We seek the strain along [11-20] under uniaxial stress at which the uniaxial stress of Li (hcp) equals 0.11 GPa to within 0.02 GPa. The calculations use r2SCAN+rVV10 as implemented in VASP 6.6.1. Runs are limited to -2, -1, +1 and +2 %, and no intermediate settings are available.

We begin at +1 %, which gives 0.05 GPa.

Physically, more stretching needs more tensile stress. As the value so far is too low, the next run was made with +2 %, which yields 0.11 GPa.

This agrees with the target of 0.11 GPa within the tolerance, and the search ends after two runs.